### Among crystals that contain cobalt: a crystal with a specified maximum zone-centre phonon frequency without LO shift

Among 10 crystals that contain cobalt, the task is to find a crystal whose maximum zone-centre phonon frequency without LO shift is 230.14 cm⁻¹ to within 9.00 cm⁻¹. The maximum zone-centre phonon frequency without LO shift is calculated with SevenNet-l3i5, in SevenNet, candidate by candidate.

Listed below is the mean atomic mass of each candidate, known beforehand.

\begin{tabular}{lrr}
\hline
candidate & structure & mean atomic mass (u) \\
\hline
Al4CoNiRu2 & I4/mmm & 53 \\
Co2RuSi6 & P-3m1 & 43 \\
CoPdSi2 & Pmc2\_1 & 55 \\
Co2ReWO8 & P2 & 51 \\
CoAuSe4 & P2\_1/c & 95 \\
CoNi2Pd3Si3 & I-4m2 & 64 \\
CoAg & Cmmm & 83 \\
CoNiPt2Ge4 & Pm & 100 \\
FeCoNi & P2/m & 58 \\
TiCoSi3Ge & C2 & 44 \\
\hline
\end{tabular}

Earlier results for crystals that contain cobalt show that those with a higher mean atomic mass mostly have a lower maximum zone-centre phonon frequency without LO shift, which guides the choice. Starting with FeCoNi, the calculated maximum zone-centre phonon frequency without LO shift is 249.51 cm⁻¹. Above target. Next is CoAg, whose mean atomic mass is higher, at 83 u. It returns 224.57 cm⁻¹. That matches the target of 230.14 cm⁻¹ within the tolerance, so this is the crystal looked for, found after two runs.